**Screening of crystals of space group Cm that contain tellurium with respect to band gap**

Which of 9 crystals of space group Cm that contain tellurium has a band gap of 0.87 eV, within 0.04 eV, was determined by calculating the band gap of the candidates one by one with LDA in SIESTA. Prior to these calculations, all structures were relaxed at the PBE level. Values of the mean atomic mass, available for all candidates beforehand, are collected below.

| candidate | mean atomic mass (u) |
|---|---|
| Ge6Sn3Te3Se2S4 | 81 |
| Mn2CuBiTe4 | 112 |
| MgCdTeS | 74 |
| Bi2Sb2Te5Se | 138 |
| Mg4Te3Se | 70 |
| Mg2Cd3Te4S | 93 |
| Mg2Cd3HgTe6 | 113 |
| In4Te2SeS | 103 |
| W2TeO9 | 53 |

For crystals of space group Cm that contain tellurium, earlier results indicate that the band gap is mostly smaller when the mean atomic mass is higher. This relation was applied in selecting the candidates. For Mn2CuBiTe4, the first candidate, the band gap was calculated as 0.00 eV. Since the value fell short of the target, Mg4Te3Se, with a lower mean atomic mass of 70 u, was calculated next, yielding 1.90 eV. A straight line through the last two results put the target at a mean atomic mass of about 93 u. Of the candidates left, Mg2Cd3Te4S came nearest, at 93 u, and gave 0.99 eV. According to a linear estimate, the target corresponded to a mean atomic mass of about 96 u. The next candidate was In4Te2SeS (103 u), which gave 0.45 eV. The search was ended without a match after four runs. From the results obtained and the rule used to guide the search, the wanted crystal would be expected to have a mean atomic mass between 93 u and 103 u, but none of the untried candidates falls within this interval. The closest value was found for Mg2Cd3Te4S, at 0.99 eV.